## Which pressure gives Al3InP4 (Pm) the lattice parameter b we want

Here's the question. At what pressure does the lattice parameter b of Al3InP4 (Pm) reach 3.971 Å, within 0.001 Å? We answer it with GFN1-xTB calculations in tblite. Runs are possible at 0, 0.5, 1 and 1.5 GPa. That's the full list.

We start at 0 GPa. That gives 4.000 Å. The last value was too high. We know pressure usually shortens the lattice parameters. That tells us the side to search. 0.5 GPa is next, and it gives 3.990 Å. The straight line through the last two results reaches the target near 1.45 GPa. So next is 1.5 GPa, the closest we have. That gives 3.972 Å. That is inside the tolerance. We end the search after three runs.